### How to tune the volume per atom of CsMgF3 (cubic perovskite) through the biaxial strain in the (001) plane

Our goal is a volume per atom of 14.658 Å³ for CsMgF3 (cubic perovskite), within 0.020 Å³, and the setting we can change is the biaxial strain in the (001) plane. We find it by running PBEsol calculations in VASP 6.6.1. It helps to know from the start that runs are possible only at 0, +0.8, +1.6 and +2.4 % and at no setting in between.

We begin at 0 %. This first run gives 14.541 Å³. At this point the result is too low. Here a basic fact helps us: stretching a crystal usually gives it more volume. Following it, we choose +1.6 % for the next run and obtain 14.796 Å³. The last two runs define a straight line, and that line reaches the target near +0.73 %. The closest setting on offer is +0.8 %. It gives 14.666 Å³. That result lies within the tolerance, and we can stop here. The search took three runs.